The minimum direct gap of crystals of three elements and the search for a target value

A minimum direct gap of 4.2 eV, within 0.1 eV, is the target. The 15 candidates are crystals of three elements, and each is calculated individually with r2SCAN in VASP. The geometries used here come from an earlier relaxation with PBE. For all candidates, the mean atomic mass is known in advance. It is listed in the following table.

| candidate | structure | mean atomic mass (u) |
|---|---|---|
| Pb7Se3S4 | R-3m | 129.7 |
| CaZrO3 | cubic perovskite | 35.9 |
| Sc6AlN7 | R-3m | 28.2 |
| Zr3TiO8 | C222 | 37.5 |
| RbIO4 | F-43m | 46.1 |
| SnSiO4 | Cc | 35.1 |
| Y2Te2O | P-6m2 | 89.8 |
| PbTiO3 | cubic perovskite | 60.6 |
| GeSn2N4 | P2_1/m | 52.3 |
| MgTiO3 | R-3 | 24.0 |
| Li3PS4 | I-42m | 22.5 |
| Li2AgBr3 | C2/m | 60.2 |
| Cd5TeSe4 | I-4m2 | 100.6 |
| ZnBe3O4 | Amm2 | 19.6 |
| TaAlO4 | C2/m | 45.3 |

Within crystals of three elements, earlier results show a trend. Those whose mean atomic mass is higher mostly have a minimum direct gap that is smaller. This trend guides which candidate is taken next.

1. The first candidate is Cd5TeSe4. Its minimum direct gap comes out as 0.8 eV.
2. A result that is too low calls for a lower mean atomic mass. The candidate MgTiO3 has 24.0 u. It yields 4.0 eV.
3. Being below the target, this calls for a candidate with a lower mean atomic mass. ZnBe3O4, at 19.6 u, gives 4.1 eV.

With this result, the target of 4.2 eV is met within the tolerance. The crystal sought has thus been found.